### Searching films with (11-20) faces that contain oxygen for a target surface energy

Which of 11 films with (11-20) faces that contain oxygen has a surface energy of 0.94 J/m², within 0.04 J/m²? The surface energy is calculated with SevenNet-0+D3(BJ) in SevenNet, one candidate at a time. Before the search, the mean nearest-neighbour distance of each candidate is known from previous calculations, as listed below.

| candidate | crystal structure | film | mean nearest-neighbour distance (Å) |
|---|---|---|---|
| InCuO2(11-20) | P6_3/mmc | 4.9 Å | 1.8943 |
| AlGaIn2O6(11-20) | R-3 | 5.3 Å | 1.9242 |
| LiBiO3(11-20) | R-3c | 8.1 Å | 1.9657 |
| MgZnO2(11-20) | P3m1 | 8.2 Å | 1.9372 |
| NaRhO2(11-20) | R-3m | 9.4 Å | 2.1017 |
| AlGaO3(11-20) | R3c | 9.8 Å | 1.8623 |
| MgSnO3(11-20) | R-3 | 5.3 Å | 2.0137 |
| NaYSO(11-20) | P3m1 | 8.5 Å | 2.2033 |
| LiAlO2(11-20) | R-3m | 7.0 Å | 1.8786 |
| Al2O3(11-20) | R-3 | 4.8 Å | 1.7594 |
| LiTaO3(11-20) | R3c | 7.7 Å | 1.9072 |

Among films with (11-20) faces that contain oxygen, a larger mean nearest-neighbour distance mostly goes with a lower surface energy, as earlier results show. The search uses this to pick candidates.

For the first candidate, AlGaO3(11-20), the result is 1.86 J/m². Too high, so we move to a larger mean nearest-neighbour distance. For NaRhO2(11-20), with 2.1017 Å, the result is 1.48 J/m². The result is too high. With a larger mean nearest-neighbour distance of 2.2033 Å, NaYSO(11-20) is next and gives 0.54 J/m². Outcome of the search: no crystal found. The guiding rule, applied to the data collected, narrows the mean nearest-neighbour distance of the wanted crystal to the range from 2.1017 Å to 2.2033 Å. No candidate left untried has a mean nearest-neighbour distance inside it. Closest so far: NaYSO(11-20), at 0.54 J/m².